Calculations with PET-OMat-S in UPET are used to identify which of 8 crystals of space group R3m has a maximum zone-centre phonon frequency without LO shift of 354.3 cm⁻¹, to within 10.0 cm⁻¹. They are done one candidate at a time. The bulk modulus of each candidate is known from earlier calculations and is listed in the following table.

| candidate | bulk modulus (GPa) |
|---|---|
| AlIn4As3P2 | 54.3 |
| SiSn2Pb | 37.2 |
| TaVC2 | 198.9 |
| ZnRhP2 | 88.3 |
| HfVCN | 247.1 |
| HfVWC2 | 232.7 |
| Si6SnPb | 64.9 |
| In5Sb3As2 | 39.8 |

In earlier results for crystals of space group R3m, the bulk modulus and the maximum zone-centre phonon frequency without LO shift mostly rise together: a higher bulk modulus goes with a higher maximum zone-centre phonon frequency without LO shift. This is used to select the next candidate.

The calculation for HfVWC2, the first candidate, yields 655.9 cm⁻¹.

Too high. We move to a lower bulk modulus and take ZnRhP2, whose bulk modulus is 88.3 GPa. The result is 354.1 cm⁻¹.

With this value the target of 354.3 cm⁻¹ is met within the tolerance, and this crystal is taken as the one sought.